To find which of 14 films that contain tin has an ionisation energy of 4.81 eV within 0.10 eV, I calculated the candidates one by one using the unnamed plane-wave code at the r2SCAN level.

I list below the band gap of the candidates, as known from earlier calculations.

```
candidate          crystal structure             film  band gap (eV)
Ag2SnSeS2(100)                Cmc2_1           18.3 Å           0.90
SrSnS3(010)                     Pnma            5.8 Å           2.03
SnPb4Te2S3(010)                 I4mm           12.5 Å           0.65
Ge3Sn(11-20)                    P3m1  8.3 Å, H-capped           1.38
NaSnP(11-20)                  P6_3mc            9.8 Å           0.34
GeSn5C4(11-20)                   R3m            3.7 Å           0.89
Si2GeSnC2(100)                 I-4m2            3.5 Å           0.48
SiSn(010)                         Cm  6.3 Å, H-capped           1.47
Ba2Sn3O8(110)                   C2/m           17.1 Å           2.55
ZnSnO3(001)                     C2/m           11.8 Å           2.23
Ge2Sn3C(11-20)                  P3m1            4.1 Å           0.60
Ca2SnO4(100)                    Pbam            8.6 Å           2.12
SnPb3O6(11-20)                   R-3           11.9 Å           1.16
Si3Ge2SnC2(11-20)               P3m1            7.2 Å           0.48
```

Among films that contain tin, a larger band gap has mostly gone with a higher ionisation energy in earlier results. This guided the choice of candidates.

A first calculation for Ca2SnO4(100) gave 5.79 eV. To bring the value down, I chose SiSn(010), whose band gap is smaller at 1.47 eV. Its result was 4.83 eV. Its value matches the target of 4.81 eV within the tolerance, so this is the crystal I was looking for.